This entry records a search among 9 films that contain nitrogen for one with an electron affinity of 2.926 eV, to within 0.050 eV. Candidates are calculated one after another using revTPSS in VASP. Structural relaxation was carried out separately, with PBE, before the present calculations. From previous calculations, the following values of the band gap are known for the candidates.

| candidate | crystal structure | film | band gap (eV) |
|---|---|---|---|
| Al3As2N(100) | I-4m2 | 7.5 Å | 0.58 |
| YSc2GaN4(110) | – | 10 Å, Ga at the surface | 0.29 |
| YSc2InN4(110) | – | 10 Å, In at the surface | 0.40 |
| BN(10-10) | wurtzite | 4.4 Å | 4.77 |
| Al3In2N5(11-20) | – | 8 Å, In at the surface | 0.91 |
| AlN(10-10) | wurtzite | 10.8 Å | 2.73 |
| AlInSbN3(100) | – | 10 Å, Sb at the surface | 1.87 |
| YSc2In2N5(110) | I4mm | 9.4 Å | 0.41 |
| YSc2AlN4(110) | – | 10 Å, Al at the surface | 0.44 |

For films that contain nitrogen, previous results indicate that the electron affinity is mostly smaller when the band gap is larger. This is used to order the candidates.

The first calculation, for YSc2AlN4(110), yielded 4.170 eV. The result exceeds the target. The next candidate is therefore AlInSbN3(100), whose band gap is larger at 1.87 eV. Its result was 3.199 eV. A linear estimate from the last two results placed the target at a band gap of about 2.27 eV. The nearest candidate left was AlN(10-10) (2.73 eV), which gave 2.906 eV. This identifies the crystal in question, and no further candidates were examined.